Screening crystals that contain strontium by band gap

Which of 9 crystals that contain strontium has a band gap of 0.93 eV, within 0.10 eV? The band gap is calculated for one candidate at a time with rev-vdW-DF2 in CP2K 2026.2. For each candidate, the formation energy is already known from earlier calculations. The values follow.

```
candidate          formation energy (eV/atom)
SrSnS3 (R3m)                           -0.936
SrAlGaS4 (P4/nbm)                      -1.474
CsSrBr2Cl (Pm)                         -2.351
CsSr4 (R-3m)                            0.061
Sr3MgSe4 (Pm-3m)                       -1.827
Sr2ZnAs2 (I4/mmm)                      -0.868
SrAg2Ge2 (I4/mmm)                      -0.329
Sr2AlPd2 (Fdd2)                        -0.683
SrMg3Se4 (Pm-3m)                       -1.333
```

In crystals that contain strontium, formation energy and band gap mostly move in opposite directions, according to earlier results. So a higher formation energy points to a smaller band gap. This guides the choice.

1. The search starts with SrAlGaS4, whose band gap is 2.39 eV.
2. This is above the target. A candidate with a higher formation energy is needed, and Sr2AlPd2 (-0.683 eV/atom) is chosen. It gives 0.00 eV.
3. Joining the last two results with a straight line gives a target formation energy of about -0.991 eV/atom. Next is SrSnS3, the closest left at -0.936 eV/atom. It gives 0.22 eV.
4. The result is below the target, so a crystal with a lower formation energy comes next. This is SrMg3Se4, with -1.333 eV/atom. Its result is 0.98 eV.

This crystal is the one sought. No further candidates need checking.